The aim was to find the pressure at which ZnNiPCl (I-4m2) has a mean nearest-neighbour distance of 2.3464 Å, to within 0.0020 Å, using PBE calculations in VASP. Calculations are available only at 0, 1.5, 3 and 6 GPa, so the answer is limited to these settings.

Starting at 3 GPa, we obtain 2.3341 Å.

So far the result is too low. Because pressure usually brings the atoms closer together, the search continued with 1.5 GPa and obtained 2.3456 Å.

The target, 2.3464 Å, is thus reached within the tolerance after two runs, and the search ends.